**Search over pressure for a target mean nearest-neighbour distance in AlAgSe2 (I-42d)**

The question here is at which pressure the mean nearest-neighbour distance of AlAgSe2 (I-42d) reaches 2.481 Å, within 0.001 Å. We answer it with calculations using MACE-MPA-0 in MACE. Keep in mind that runs exist for 0, 0.5, 1, 1.5 and 2 GPa only.

We start at 0 GPa, which gives 2.492 Å. Given that the value is too high and that pressure usually brings the atoms closer together, the appropriate next setting is 1 GPa. It yields 2.478 Å.

The runs at 0 GPa and 1 GPa fall on either side of the target. A run at 0.5 GPa, in between, gives 2.485 Å. The target of 2.481 Å lies between the results for 0.5 GPa and 1 GPa, two neighbouring settings, and neither comes close enough. The best available is 1 GPa at 2.478 Å. Interpolating linearly between them puts the target at roughly 0.79 GPa.